# Setting the density of Si7Ge3 (Imm2) by means of biaxial strain in the (001) plane

The density of Si7Ge3 (Imm2) depends on the biaxial strain in the (001) plane. The aim is a value of 3.29 g/cm³, within 0.01 g/cm³. The runs use Tersoff in LAMMPS 22 Jul 2025. Calculations are available only at -1.6, -0.8, 0, +0.8 and +1.6 %.

The starting point is 0 %. There the value is 3.31 g/cm³.

A result that is too high calls for a change of setting. The change is chosen because stretching a crystal usually lowers its density. +0.8 % is taken next. It yields 3.29 g/cm³. The target of 3.29 g/cm³ is reached within the tolerance. The search ends after two runs.